### SiGe2Sn3N8 (Pm): adjusting the biaxial strain in the (001) plane to reach a given strain normal to the plane

In this exercise we ask at which biaxial strain in the (001) plane the strain normal to the plane of SiGe2Sn3N8 (Pm) reaches −1.3 %, within 0.2 %. We answer the question with PET-OMat-S calculations in UPET 0.3.1. For this task, the runs have been set up at -2, -1, +1 and +2 % and at no other settings.

The first calculation, at +2 %, yields −1.9 %. Our current result is too low, and we know that a crystal that is stretched in a plane usually gets thinner across it. This tells us which side of the range to search, and the next run, with +1 %, gives −0.9 %. The search ends without a match. The neighbouring settings +1 % and +2 % give results on either side of the target of −1.3 %, but neither falls within the tolerance. The closer of the two is +1 %, with −0.9 %, and a straight line between the two results would reach the target at about +1.4 %.